## Finding a crystal with a target minimum direct gap among crystals of space group I4mm

Our target is a minimum direct gap of 1.029 eV, with a tolerance of 0.090 eV, somewhere among 12 crystals of space group I4mm. We calculate the candidates one by one with rSCAN in VASP. The relaxation of the structures was carried out with PBEsol, before the calculations reported here. To guide the choice, here is the mean atomic mass of every candidate, known before the search.

| candidate | mean atomic mass (u) |
|---|---|
| Sr3HfSnO7 | 56.0 |
| TiWO5 | 44.5 |
| TaSbO5 | 54.7 |
| Sr3NbAlO7 | 41.2 |
| YSc3GaN5 | 36.4 |
| YSc3InN5 | 40.9 |
| HfWO5 | 63.2 |
| ScAlInN3 | 38.1 |
| WSnO5 | 54.6 |
| YSc3AlN5 | 32.1 |
| WGeO5 | 48.1 |
| HfSnPb3O7 | 85.9 |

Earlier results for crystals of space group I4mm show that those with a higher mean atomic mass mostly have a larger minimum direct gap. This guides which candidate to try next. The first candidate is YSc3GaN5, and its minimum direct gap comes out as 0.526 eV. Too low, so we choose a higher mean atomic mass. The next candidate is TiWO5 (44.5 u), which gives 1.058 eV. That settles it after two runs: this crystal is the one we were looking for.